# Mg2CdAg (Heusler): reaching a target density by varying the pressure

Target: a density of 6.1 g/cm³ for Mg2CdAg (Heusler), within 0.1 g/cm³. The pressure is varied. Runs use revPBE+D3(BJ) in Quantum ESPRESSO 7.5. Runs are available only at 0, 2, 4 and 8 GPa.

The search starts at 4 GPa. The result is 6.5 g/cm³.

The value so far is too high. Since pressure raises the density, the next setting is 2 GPa. It gives 6.3 g/cm³.

A linear estimate from the last two runs puts the target at about 0.0 GPa. The next run is at 0 GPa, the nearest setting. Result: 6.1 g/cm³.

This meets the target. At 0 GPa the value is 6.1 g/cm³. The search took three runs.

The table below gives every run described above, in order.

```
pressure (GPa)	density (g/cm³)
4	6.5
2	6.3
0	6.1
```